The question here is which of 8 crystals that contain sulfur has a Young's modulus of 33.2 GPa, within 2.0 GPa. We calculate the Young's modulus for one candidate at a time, using revPBE+D3(BJ) in SIESTA. Earlier calculations provide the volume per atom of every candidate, as summarized in the following table.

| candidate | structure | volume per atom (Å³) |
|---|---|---|
| Zn3Se2S | I-4m2 | 21.9 |
| CdS | wurtzite | 25.0 |
| Cd3Se2S | I-4m2 | 27.6 |
| ZnAl2S4 | spinel | 17.7 |
| Al2CdS4 | spinel | 19.1 |
| In2SeS | P-3m1 | 27.7 |
| Ga2SeS | P-3m1 | 22.9 |
| Mg3Se2S | I-4m2 | 24.9 |

In crystals that contain sulfur, as earlier results show, the Young's modulus mostly decreases as the volume per atom becomes larger. This served as our guide in the search.

1. Our first candidate, Ga2SeS, gives a Young's modulus of 56.3 GPa.
2. To bring the value down, we take CdS, which has a larger volume per atom (25.0 Å³). This gives 33.6 GPa.

This is within the tolerance of the target value, so this crystal is the one we wanted and no further candidates need to be checked.